Sought here is a crystal among 12 crystals of space group Cm with a bulk modulus of 81 GPa, within 2 GPa. Values come from PET-OMat-S+D3(BJ) in UPET 0.3.1, one candidate at a time. Each candidate's mean nearest-neighbour distance, known from earlier calculations, is shown in the table.

```json
[
  {"candidate": "InBi2SbSe6", "mean nearest-neighbour distance (Å)": 2.7956},
  {"candidate": "InBi2SbTe6", "mean nearest-neighbour distance (Å)": 3.0190},
  {"candidate": "ZnAlCuSe3", "mean nearest-neighbour distance (Å)": 2.3874},
  {"candidate": "AlGaIn4Se3S3", "mean nearest-neighbour distance (Å)": 2.5412},
  {"candidate": "Bi6Te3SeS5", "mean nearest-neighbour distance (Å)": 2.8520},
  {"candidate": "Al2Ga5InP8", "mean nearest-neighbour distance (Å)": 2.3663},
  {"candidate": "CsKSe3", "mean nearest-neighbour distance (Å)": 2.8313},
  {"candidate": "HfSeS", "mean nearest-neighbour distance (Å)": 2.5712},
  {"candidate": "NaLiAlCoO4", "mean nearest-neighbour distance (Å)": 1.9694},
  {"candidate": "InBi2SbS6", "mean nearest-neighbour distance (Å)": 2.5782},
  {"candidate": "Bi3SbTe5S", "mean nearest-neighbour distance (Å)": 2.9710},
  {"candidate": "In6Te4Se3S2", "mean nearest-neighbour distance (Å)": 2.6540}
]
```

Among crystals of space group Cm, earlier results show that a larger mean nearest-neighbour distance mostly goes with a lower bulk modulus, and the choice follows this. Starting with InBi2SbSe6 gives 37 GPa. That is too low, so a crystal with a smaller mean nearest-neighbour distance is next: ZnAlCuSe3, whose mean nearest-neighbour distance is 2.3874 Å. It gives 68 GPa. With the value too low, Al2Ga5InP8 is tried next for its smaller mean nearest-neighbour distance of 2.3663 Å. Result: 80 GPa. After three runs, Al2Ga5InP8 gives 80 GPa, which meets the target of 81 GPa.